Calculations with PBEsol in VASP 6.6.1 are used, one candidate at a time, to find which of 15 crystals that contain tantalum reaches an effective electron mass of 1.284 mₑ, allowing 0.050 mₑ.

For each candidate the minimum direct gap is already known from earlier calculations, and these values are collected in the following table.

```
candidate         structure  minimum direct gap (eV)
RbLiTa2O6            P4/mmm                      2.1
TaNb3Ga4O16              C2                      3.3
TaNbAl2O8              Immm                      1.6
K3TaO8                I-42m                      3.3
LaTaPb2O6             Fm-3m                      1.6
TaInPt         half-Heusler                      1.0
NaLiTa2Ge2O10            C2                      3.4
LiTaSe2            P6_3/mmc                      1.5
LaScTa2O8                P2                      4.0
LiTa2AgO6               R32                      1.9
Y3Sc3Ta2O14              C2                      3.6
LaTaSn2O6               R-3                      2.5
Ba2ScTaO6              Pmm2                      1.2
Ca2Ta2O7              Fd-3m                      2.4
Ca2ScTaO6             Fm-3m                      3.1
```

For crystals that contain tantalum, earlier calculations indicate that where the minimum direct gap is larger, the effective electron mass is mostly larger as well. This trend steers the search.

First to be calculated is Ba2ScTaO6, which comes out at 0.471 mₑ. That is too low, so a crystal with a larger minimum direct gap is chosen next: Ca2Ta2O7, whose minimum direct gap is 2.4 eV. It gives 0.693 mₑ. To bring the result up, a crystal with a larger minimum direct gap is needed, and NaLiTa2Ge2O10, with a minimum direct gap of 3.4 eV, gives 0.635 mₑ. With NaLiTa2Ge2O10 the value went the wrong way, despite what the minimum direct gap suggested, so more than the minimum direct gap is at work here. Further candidates follow. To bring the result up, a crystal with a larger minimum direct gap is needed, and LaScTa2O8, with a minimum direct gap of 4.0 eV, gives 2.362 mₑ. A straight line through the last two results puts the target at a minimum direct gap of about 3.6 eV. Of the candidates left, Y3Sc3Ta2O14 comes nearest, at 3.6 eV, and gives 1.304 mₑ. The value is close enough to the target of 1.284 mₑ, so the search ends with this crystal.